We search 16 crystals of three elements for one with a maximum lasting d-shell moment of 0.17 μB, within 0.01 μB. One candidate at a time is calculated with PBEsol+DMFT in w2dynamics. The crystal structures were relaxed beforehand with a different method, r2SCAN. DMFT describes the paramagnet at 600 K.

The table below lists the maximum instantaneous d-shell moment for each candidate. These values come from earlier calculations.

```
candidate,structure,max. instantaneous moment of a d shell (μB)
NbVNi4,Pmmn,1.92
MoSiC2,P6_3mc,1.74
TaNbN2,Pmm2,1.57
NbSi2C3,P3m1,1.63
Ni2Si3Ge,Pn-3m,0.97
TiVGe,I4/mmm,1.85
Ti3AlN,Pm-3m,1.61
Al2W5Mo,P-4m2,1.73
TiAl5Ir,P4/mmm,1.66
Ta2Al3Rh,P6_3/mmc,1.16
RhIrMo6,Pm-3,1.77
TiWSi4,P4/nmm,1.64
AlNi2Cu,P4/mmm,0.96
NbMoAs4,P2/m,1.75
ZrTiSi,P-62m,1.63
MgNiO2,P-6m2,1.92
```

To decide which candidate to try, we use what is known about crystals of three elements. Earlier results show that those with a larger maximum instantaneous d-shell moment mostly have a larger maximum lasting d-shell moment.

Starting with Ta2Al3Rh, we obtain 0.06 μB.

To raise the result, we choose a larger maximum instantaneous d-shell moment. The candidate TaNbN2 (1.57 μB) gives 0.05 μB.

Here the rule of thumb fails. The result for TaNbN2 moved away from the target, so the maximum instantaneous d-shell moment is not the whole story. We keep searching. To raise the result, we choose a larger maximum instantaneous d-shell moment. The candidate TiWSi4 (1.64 μB) gives 0.14 μB.

Linear estimate from the last two results: maximum instantaneous d-shell moment about 1.66 μB. The nearest remaining candidate, TiAl5Ir at 1.66 μB, gives 0.17 μB.

No further crystals need to be checked, because this result is within the tolerance. This crystal is the one that was looked for.